There are 14 crystals of space group P3m1 that contain phosphorus to choose from. We want one with a density of 2.990 g/cm³, give or take 0.090 g/cm³. We calculate one candidate at a time with PBE in the unnamed plane-wave code.

The mean atomic mass of each candidate is already known. It is listed below.

```json
[
  {"candidate": "Ga3As2P", "mean atomic mass (u)": 65},
  {"candidate": "ScBSbP3", "mean atomic mass (u)": 45},
  {"candidate": "Al2BP3", "mean atomic mass (u)": 26},
  {"candidate": "B5P", "mean atomic mass (u)": 14},
  {"candidate": "Ga2InP3", "mean atomic mass (u)": 58},
  {"candidate": "Ga2AsP", "mean atomic mass (u)": 61},
  {"candidate": "Al4BSbP2", "mean atomic mass (u)": 38},
  {"candidate": "Al2GaP3", "mean atomic mass (u)": 36},
  {"candidate": "Ga3AsP2", "mean atomic mass (u)": 58},
  {"candidate": "Al5BP6", "mean atomic mass (u)": 28},
  {"candidate": "MoSiP3", "mean atomic mass (u)": 43},
  {"candidate": "AlGa2P3", "mean atomic mass (u)": 43},
  {"candidate": "Al5GaP6", "mean atomic mass (u)": 33},
  {"candidate": "AlB5P6", "mean atomic mass (u)": 22}
]
```

Among crystals of space group P3m1 that contain phosphorus, a higher mean atomic mass mostly goes with a higher density. This is known from earlier results. It guided my choice.

The search begins with ScBSbP3. Its density is 3.449 g/cm³. Since the result is too high, we look for a lower mean atomic mass. Al2GaP3 has 36 u. Its result is 2.871 g/cm³. Fitting a straight line to the last two results, we expect the target at a mean atomic mass of about 38 u. The best match left is Al4BSbP2, with 38 u. This gives 2.928 g/cm³. This is within the tolerance. So this crystal is the one, found after three runs.